This search goes through 9 crystals of three elements to find one with a maximum zone-centre phonon frequency without LO shift of 354 cm⁻¹ within 20 cm⁻¹. Candidates are calculated one by one using PET-OMAD-S in UPET 0.3.1. Earlier calculations give the volume per atom for each of the candidates, as listed below.

```
candidate,volume per atom (Å³)
HfTi3Si8 (Pmm2),14.42
Li2AuP (Cmcm),16.07
NbGeO4 (I-4m2),12.23
Zn2TeSe (R-3m),20.45
AlGa4N5 (R3m),11.20
Ta3VO10 (Amm2),16.31
HfNb4N5 (I4/m),10.76
In5AuSe8 (F-43m),25.93
Li2AlPb (P4/mmm),18.40
```

Earlier results for crystals of three elements show that those with a larger volume per atom mostly have a lower maximum zone-centre phonon frequency without LO shift. We use this to guide the choice.

The search begins with Zn2TeSe. Its maximum zone-centre phonon frequency without LO shift is 150 cm⁻¹.

We are below the target. The next crystal, Ta3VO10, has a smaller volume per atom (16.31 Å³) and gives 1009 cm⁻¹.

A linear estimate from the last two results points to a volume per atom of roughly 19.47 Å³. The closest candidate left is Li2AlPb, at 18.40 Å³, which gives 343 cm⁻¹.

With this result, the crystal we were after has been found.